**Mn3Pt (P-4m2): density of states near the Fermi level as a function of biaxial strain in the (100) plane**

Calculations with MS-B86bl, performed in VASP, were used to establish at which biaxial strain in the (100) plane the density of states near the Fermi level of Mn3Pt (P-4m2) came to 0.667 states/eV per atom within a tolerance of 0.005 states/eV per atom. The calculations used structures that had previously been relaxed with PBEsol. The calculations were restricted to 0, +1.5, +3 and +4.5 %, and no other settings were available.

The initial setting was 0 %, for which 0.732 states/eV per atom was obtained.

Because the opening run sat at an extreme of the range and its result exceeded the target, the search continued from the one side left open. Setting +1.5 % was tried next and yielded 0.696 states/eV per atom.

A straight line through the last two results reached the target at about +2.7 %. The nearest available setting was +3 %, which gave 0.666 states/eV per atom.

This value satisfied the tolerance set for the target, and the search finished after three runs in total.